**Screening of crystals that contain cadmium for a given formation energy**

This search looks for a formation energy of −0.62 eV/atom, within 0.06 eV/atom, among 15 crystals that contain cadmium. Each candidate is calculated in turn with PBEsol in VASP 6.6.1. The table gives the mean nearest-neighbour distance of the candidates, taken from earlier calculations.

```
candidate	mean nearest-neighbour distance (Å)
MgZn2CdTe4 (Cm)	2.675
Zn3CdHg4Te8 (Cm)	2.724
Mg2CdGe3O6 (Cm)	1.947
MgZnCdTe3 (P6_3mc)	2.712
ZnCd3O4 (Cmmm)	2.216
Zn3CdO4 (Cm)	1.996
Mg3CdSn2O8 (Imm2)	2.058
BeCd2PbSe4 (Pmm2)	2.467
Cd3Pb2SeS4 (Imm2)	2.632
Mg3Cd (Cu3Au type)	3.114
CdPtSi (half-Heusler)	2.624
Cd6SeS5 (P3m1)	2.536
CdHgSn2Te4 (Cm)	2.837
MnCdSe2 (R3m)	2.537
CdCoO2 (P4/mmm)	2.226
```

The choice of candidates follows a trend in earlier results for crystals that contain cadmium. There, a larger mean nearest-neighbour distance mostly comes with a higher formation energy.

The search begins with CdHgSn2Te4. Its formation energy is −0.20 eV/atom.

The value lies above the target, so we move to a smaller mean nearest-neighbour distance. Cd3Pb2SeS4 has 2.632 Å and gives −0.46 eV/atom.

We draw a straight line through the last two results. It places the target near a mean nearest-neighbour distance of 2.506 Å. The nearest remaining candidate, Cd6SeS5 at 2.536 Å, gives −0.60 eV/atom.

The search is complete after three runs, as this crystal meets the target within the tolerance.